Search among crystals of three elements by Young's modulus

Among 11 crystals of three elements, the aim is a Young's modulus of 30.31 GPa within 7.00 GPa. Candidates are calculated one after another with PET-OMAD-S in UPET.

Known values of volume per atom, from earlier calculations, are collected in the table below for all candidates.

| candidate | volume per atom (Å³) |
|---|---|
| Sc2SeS (P4/mmm) | 18.3 |
| MgZnTe2 (P3m1) | 30.6 |
| Ti2SiGe (P2/m) | 14.8 |
| InCu2Au (P-3m1) | 15.7 |
| CsYS2 (R-3m) | 27.9 |
| Ga4InN5 (R3m) | 12.2 |
| Zr2Al3Ga3 (I-4m2) | 16.7 |
| CdPb5S6 (C2/m) | 24.7 |
| VAlO4 (Cmcm) | 10.8 |
| Ru4Si3Ge (R3) | 13.2 |
| WPbS4 (I4_1/a) | 24.5 |

Among crystals of three elements, a larger volume per atom has mostly gone with a lower Young's modulus in earlier results, and the search uses this as a guide.

First comes Ti2SiGe, whose Young's modulus comes out as 108.57 GPa.

This is too high, so a crystal with a larger volume per atom comes next: WPbS4, whose volume per atom is 24.5 Å³. It gives 33.52 GPa.

That is close enough to 30.31 GPa, so the search stops after two runs.